## Finding the biaxial strain in the (001) plane at which Ba2Cd2BiAsF2 (P4mm) reaches a given strain normal to the plane

In this exercise we look for the biaxial strain in the (001) plane at which Ba2Cd2BiAsF2 (P4mm) has a strain normal to the plane of −1.2 %, within 0.2 %. The calculations are done with PET-MAD-S 1.6+D3(BJ) in UPET 0.3.1. Runs are available only at -1, -0.5, +0.5 and +1 %, and no intermediate settings may be used.

Starting at −0.5 %, we find 0.7 %. At this stage the value is too high. It is known that a crystal that is stretched in a plane usually gets thinner across it, and so the setting +0.5 % should bring the value closer to the target. The run gives −0.7 %. A linear estimate from the last two points puts the target at roughly +0.86 %, so the next run is at +1 %, the nearest setting we can use. It yields −1.5 %. The settings +0.5 % and +1 % are neighbours among those available, and the target of −1.2 % lies between their results, yet neither result falls within the tolerance. The closer of the two is +1 %, with −1.5 %. A straight line drawn between the two results would reach the target at about +0.81 %.

To close the exercise, the table below summarizes each run in the sequence in which it was made.

```
strain (%)  normal strain (%)
−0.5                      0.7
0.5                      −0.7
1                        −1.5
```